## Refractive index across crystals of space group R3m

The question is which of 12 crystals of space group R3m has a refractive index of 1.439, within 0.050. I calculated the refractive index for one candidate at a time, with PBE in the unnamed plane-wave code. Earlier calculations give the band gap of each candidate. Here they are:

| candidate | band gap (eV) |
|---|---|
| ZnPb3Se3S | 1.0 |
| Na3SI | 2.5 |
| BaCaNCl | 1.8 |
| YSc3InN5 | 0.5 |
| NbCu3SeS3 | 1.6 |
| NaCNO | 4.4 |
| Sc3AlGaN5 | 0.8 |
| KBrO3 | 4.0 |
| Sc3AlInN5 | 0.9 |
| MgSe | 2.6 |
| Na3SbSeS3 | 1.7 |
| Si7SnC8 | 0.4 |

I went by a trend seen in earlier results for crystals of space group R3m. Those with a larger band gap mostly have a lower refractive index. The search began with Na3SI. That gives 1.845. The value is too high. Next came KBrO3, with a larger band gap of 4.0 eV. That gives 1.634. Too high, so I picked NaCNO, whose band gap is larger at 4.4 eV. Its result is 1.463. That matches the target of 1.439. The search ends with this crystal, after three runs.